Target: a band gap of 4.139 eV (tolerance 0.006 eV) for ZrHf2O6 (I4/mmm), to be reached by adjusting the pressure. Method r2SCAN, code VASP. No settings other than 0, 4, 8 and 12 GPa can be run.

The search begins at 0 GPa, which gives 4.055 eV. Too low at the extreme setting, so the next run moves inward. At 4 GPa the result is 4.101 eV. A straight line through the last two runs reaches the target at about 7.3 GPa. The nearest available setting is 8 GPa, which gives 4.143 eV. This is within the tolerance, and the search ends after three runs.